Which of 12 crystals of two elements has an elastic constant C12 of 46.1 GPa, within 5.0 GPa? The elastic constant C12 is calculated with r2SCAN in the unnamed code, one candidate at a time.

Earlier calculations give the volume per atom for every candidate, as listed below.

| candidate | volume per atom (Å³) |
|---|---|
| Fe7Ni2 (P-31m) | 11.77 |
| ZrCu (CsCl type) | 17.36 |
| TaNb (P4/nmm) | 18.03 |
| PtSe (P4_2/mmc) | 21.65 |
| RbF (rock salt) | 22.38 |
| SrO (NiAs type) | 16.91 |
| SnSe (P4_2/mmc) | 30.21 |
| Ta8Cr (I4/mmm) | 17.34 |
| NbAs (NiAs type) | 17.82 |
| ScIn3 (Cu3Au type) | 22.66 |
| InSb (rock salt) | 28.22 |
| Y2O3 (P-3m1) | 13.53 |

To choose among the candidates, we use what earlier results for crystals of two elements show: a larger volume per atom mostly comes with a lower elastic constant C12.

First calculated is SrO, and the result is 68.1 GPa. The value is too high. A larger volume per atom should help, so TaNb (18.03 Å³) is next. Its result is 154.2 GPa. The rule of thumb fails for TaNb, whose result lies further from the target. Something besides the volume per atom plays a part, and the search continues. Since the result lies above the target, we turn to a crystal with a larger volume per atom. This is InSb, at 28.22 Å³, and it gives 23.1 GPa. The value is too low. A smaller volume per atom should help, so ScIn3 (22.66 Å³) is next. Its result is 44.9 GPa. That is within the tolerance of the target, and this crystal is the one we wanted.